Here there are 15 films with (010) faces, and the goal is the one whose ionisation energy comes to 4.4 eV, within 0.1 eV. Each candidate is calculated separately with PBEsol, using VASP.

To start with, this is the band gap of each candidate from earlier calculations:

| candidate | crystal structure | film | band gap (eV) |
|---|---|---|---|
| HfGeN2O(010) | Cc | 12.3 Å | 1.90 |
| Sc3AlInN5(010) | Imm2 | 6.7 Å | 0.86 |
| Al2Ga3Sb3As2(010) | Cm | 8.4 Å | 0.74 |
| SiGe5(010) | Imm2 | 12.0 Å, H-capped | 0.69 |
| ZnCl2(010) | Pna2_1 | 15.6 Å | 3.54 |
| In4SbAsP2(010) | Cm | 8.6 Å | 1.01 |
| SiGeO4(010) | P2_1/c | 6.5 Å | 3.02 |
| GaCuTeSe(010) | Cc | 12.3 Å | 0.89 |
| Sb4Te3Se3(010) | C2/m | 4.2 Å | 1.32 |
| Li2TiO3(010) | C2/c | 4.3 Å | 2.24 |
| AlGaIn3P5(010) | Imm2 | 4.0 Å | 1.59 |
| MgCd3Ge4N8(010) | – | 14 Å, Mg at the surface | 1.10 |
| LaYSc2O6(010) | Cm | 5.2 Å | 2.85 |
| In4N3Cl3(010) | Cm | 7.6 Å | 0.24 |
| NaLiY2Se4(010) | C2/m | 4.1 Å | 2.73 |

We lean on earlier results for films with (010) faces here, which show that those with a larger band gap mostly also have a higher ionisation energy.

First up is SiGeO4(010), which gives 8.5 eV. We're above the target, so we pick SiGe5(010), whose band gap of 0.69 eV is smaller. That gives 4.4 eV. With that result, close to 4.4 eV, this crystal is the one the search was looking for.